**Which biaxial strain in its plane gives BN (single layer) the wanted ionisation energy**

This search looks for the biaxial strain in its plane at which the ionisation energy of BN (single layer) comes to 6.01 eV, within 0.01 eV, using PBEsol in GPAW. For this question, the workflow performs runs at 0, +0.75, +1.5 and +3 % and at no intermediate setting.

Starting at +1.5 %, the calculation gives 5.95 eV. The value lies below the target. A single run gives no direction, so we try +0.75 % next and obtain 5.93 eV.

The last two runs, joined by a straight line, point to roughly +3.75 %. At +3 %, the nearest available setting, the result is 6.01 eV. This value falls within the tolerance, and the search concludes.